Tuning the density of Si3Ge (P-4m2) through the biaxial strain in the (100) plane

This search concerns Si3Ge (P-4m2). We want its density to come to 3.203 g/cm³, within 0.007 g/cm³, by choosing the biaxial strain in the (100) plane. Each setting is calculated with PBEsol in VASP. Settings in between cannot be run. The allowed settings are -1, 0, +1 and +2 %.

At +2 %, the first run gives 3.061 g/cm³. The result so far is too low. We know that stretching a crystal usually lowers its density. So the next run uses 0 %. It gives 3.156 g/cm³. A straight line through the last two runs reaches the target at about -1.0 %. The nearest available setting is -1 %. It gives 3.203 g/cm³. This value is close enough to the target. No further runs are needed.